Suppose we need CoNiTe2 (P-3m1) with a density of 8.60 g/cm³, within 0.01 g/cm³. Which strain along [0001] under uniaxial stress achieves this? Calculations with PBE in VASP will tell. Calculations are available only at the following settings: -2, -1, 0, +1 and +2 %.

Starting at +1 %, the calculation yields 8.53 g/cm³. Recall that stretching a crystal usually lowers its density. The value so far being too low, the next run takes 0 %, and the result is 8.57 g/cm³. The linear estimate from the last two runs is about -0.7 %. Taking the nearest setting, -1 %, we find 8.60 g/cm³. That value lies close enough to the target of 8.60 g/cm³, and the search stops after three runs.